Searching among crystals of space group R3 for a crystal with a chosen band gap

This search looks among 12 crystals of space group R3 for a band gap of 2.4 eV within 0.1 eV. Each candidate is calculated in turn with LDA in GPAW. Relaxation of the structures had been done with r2SCAN before this step. For all candidates the mean atomic mass is known in advance, as the table shows.

| candidate | mean atomic mass (u) |
|---|---|
| In7As6P | 92 |
| AlGa3O6 | 33 |
| Li2ZrSO6 | 23 |
| CsZnAs3O6 | 47 |
| BaSrScNbO6 | 46 |
| CsHgAs3O6 | 59 |
| Zn2GeSnO6 | 42 |
| Al7As6P | 48 |
| NaTi2BiO6 | 42 |
| Ni4P3S5 | 41 |
| Zn3Al2S6 | 40 |
| Zn2CdO3 | 49 |

For crystals of space group R3, earlier results indicate that band gap mostly falls where mean atomic mass is higher. The search uses this to pick candidates. A first calculation on In7As6P yields 0.0 eV. Too low. Next is CsHgAs3O6, whose mean atomic mass of 59 u is lower, with a result of 1.5 eV. Next, Zn3Al2S6 is chosen, since its mean atomic mass of 40 u lies nearest to the 39 u given by a straight line through the last two results. It gives 2.4 eV. With this result the crystal that was looked for has been found.